The runs below search 8 crystals that contain silicon for one whose elastic constant C33 is 355.57 GPa, allowing 8.00 GPa either way. Each run covers one candidate and uses PET-OMat-S in UPET 0.3.1.

The table below lists the volume per atom of each candidate, taken from earlier calculations.

```
candidate           volume per atom (Å³)
Co2Pd2RuSi5 (P4mm)                 12.53
Li2MgSiGe2 (R3m)                   19.16
V2CoNiSi2 (R3m)                    13.40
Pt6SiGe2 (P-6)                     15.58
Ti2Co2SiGe (P-6)                   13.37
NiIr2Si6 (I4/mmm)                  14.85
Si5Ge5Pb2 (P3m1)                   25.06
MnSi2 (P4/mmm)                     13.31
```

Among crystals that contain silicon, earlier results suggest that the elastic constant C33 mostly falls as the volume per atom rises. The search uses this to choose the next candidate. The search starts with V2CoNiSi2, whose elastic constant C33 turns out to be 310.85 GPa. To bring the result up, the search picks a crystal with a smaller volume per atom: MnSi2 (13.31 Å³). It gives 349.99 GPa. With this result the search is complete. It took two runs in total.